A screen of crystals of space group I-4m2 that contain arsenic for a chosen volume per atom

The task was to find a crystal with a volume per atom of 23.0 Å³, within 0.5 Å³, among 12 crystals of space group I-4m2 that contain arsenic. Calculations used WC in GPAW, one crystal after another. The mean atomic mass was already known for every candidate. It is listed below.

| candidate | mean atomic mass (u) |
|---|---|
| AlB2AsP2 | 31 |
| AlIn2Sb2As | 96 |
| In2BAsP2 | 63 |
| Ga3SbAs2 | 80 |
| AlGa2As3 | 65 |
| In3Sb2As | 110 |
| In3AsP2 | 80 |
| Ga3As2P | 65 |
| Ga2BAsP2 | 48 |
| In2AgAsSe2 | 95 |
| Al3Sb2As | 67 |
| Al2BAsP2 | 34 |

Among crystals of space group I-4m2 that contain arsenic, a higher mean atomic mass had mostly gone with a larger volume per atom in earlier results. We used this to choose. The search began with In3Sb2As, which gave 32.2 Å³. That was too high. So a crystal with a lower mean atomic mass came next: Al3Sb2As, with 67 u. It gave 27.0 Å³. A straight line through the last two results put the target at a mean atomic mass of about 34 u. Of the crystals left, Al2BAsP2 came nearest, with 34 u. It gave 18.0 Å³. We drew a straight line through the last two results. It reached the target at a mean atomic mass of about 52 u. The closest remaining candidate was Ga2BAsP2 (48 u). It gave 18.0 Å³. The value fell short, so we moved to a higher mean atomic mass. AlGa2As3, at 65 u, gave 23.0 Å³. This crystal met the target of 23.0 Å³. The search ended.